Which of 10 crystals of space group Cm has a mean nearest-neighbour distance of 2.07 Å, within a tolerance of 0.02 Å? To answer this, the mean nearest-neighbour distance is computed for each candidate in turn with PBE in the unnamed plane-wave code. The following table lists the candidates together with their mean atomic mass, which is already known.

```
candidate,mean atomic mass (u)
SiGe2Sn3C6,50.1
Ge3C,57.5
MgCuO2,30.0
Ta3Se2S2,109.3
Mg6Al3GaO12,22.2
Zn5CdO6,44.6
Al2Sb6PN7,57.1
Ga4SbAs2P,72.7
Zn4CdSe2S3,62.8
In6SbAs2P3,87.8
```

Among crystals of space group Cm, previous calculations indicate that a higher mean atomic mass generally accompanies a larger mean nearest-neighbour distance. The search is directed accordingly. Starting with Zn4CdSe2S3, the calculated mean nearest-neighbour distance amounts to 2.40 Å. Because this value is above the target, the next calculation concerns MgCuO2, whose mean atomic mass is lower, at 30.0 u. It returns 1.96 Å. A linear estimate from the last two results puts the target near a mean atomic mass of 38.2 u. Of the candidates still available, Zn5CdO6, at 44.6 u, is closest, and its calculation yields 2.01 Å. A linear estimate based on the last two calculations gives a mean atomic mass of approximately 62.1 u. The search continues with Ge3C, whose mean atomic mass of 57.5 u is the nearest available, and obtains 2.07 Å. Accordingly, this is the crystal sought, and no further candidates need to be examined.